Goal: find the pressure that gives TaMo5N6 (C2/m) a lattice parameter c of 7.519 Å, to within 0.002 Å. Each run is a PBEsol calculation in VASP. The available settings are 0, 2, 4 and 6 GPa. No other settings can be run.

A first calculation at 2 GPa returns 7.507 Å.

Because pressure usually shortens the lattice parameters, a result that is too low calls for a move toward 0 GPa. That run gives 7.519 Å. The run at 0 GPa gives 7.519 Å, which meets the target of 7.519 Å. In all, two runs were needed.